We want to find the biaxial strain in the (001) plane at which Hf2CN (C2) has a volume per atom of 12.09 Å³, to within 0.02 Å³, using PBE calculations in CP2K. Calculations are available only at the following settings: 0, +0.75, +1.5 and +2.25 %.

The first run, at 0 %, gives 11.95 Å³. The value so far is too low. Since stretching a crystal usually gives it more volume, the next setting to try is +1.5 %, which gives 12.21 Å³. Following a straight line through the previous two results leads to about +0.81 %, so the next run is at +0.75 %. It gives 12.08 Å³. With that, the target is met within the tolerance, and the search ends.